### Target effective electron mass: candidates among crystals that contain cadmium

We search 8 crystals that contain cadmium for an effective electron mass of 0.173 mₑ, allowing 0.006 mₑ. The effective electron mass of each candidate is computed separately with PBE+D3(BJ) in SIESTA. Before these calculations, all structures were relaxed with a different method, PBE. Earlier calculations already provide the band gap for every candidate, listed here.

| candidate | structure | band gap (eV) |
|---|---|---|
| MgZn2Cd3S6 | P3m1 | 1.53 |
| Mg2ZnCdO4 | R3m | 1.41 |
| ZnCdSeS | P3m1 | 0.85 |
| Mg3Cd3SeS5 | P3m1 | 1.79 |
| Cd7Te2Se2S3 | Imm2 | 0.44 |
| Zn2Cd2TeS3 | Pmm2 | 0.52 |
| Zn2Cd5HgSe8 | P3m1 | 0.31 |
| Mg3Zn2CdO6 | P3m1 | 0.63 |

In earlier results for crystals that contain cadmium, the band gap and the effective electron mass mostly rose together, with a larger band gap matching a larger effective electron mass. This informs which candidate comes next.

1. We begin with Mg3Cd3SeS5, which gives 0.207 mₑ.
2. The result exceeds the target. We move to a smaller band gap and take MgZn2Cd3S6 (1.53 eV), which yields 0.171 mₑ.

With this, the crystal that was looked for is found.